## Finding the biaxial strain in the (001) plane that gives IrO2 (rutile) the wanted Drude plasma energy

Using PBEsol in the unnamed code, we look for the biaxial strain in the (001) plane at which IrO2 (rutile) reaches a Drude plasma energy of 3.817 eV, allowing 0.006 eV either way. Runs can only be done at the following settings: 0, +0.8, +1.6 and +2.4 %.

The first run, at 0 %, gives 3.941 eV. The first run already used the setting at one end of the range, and the result came out too high. That leaves only the settings on one side, so the next run uses +1.6 %, which gives 3.849 eV. A linear estimate from the last two runs gives about +2.16 %. The nearest setting we can use is +2.4 %, and it gives 3.817 eV. This is close enough to the target of 3.817 eV, which ends the search after three runs.

Here are all the runs described above, in the order we did them:

```
strain (%)	Drude plasma energy (eV)
0	3.941
1.6	3.849
2.4	3.817
```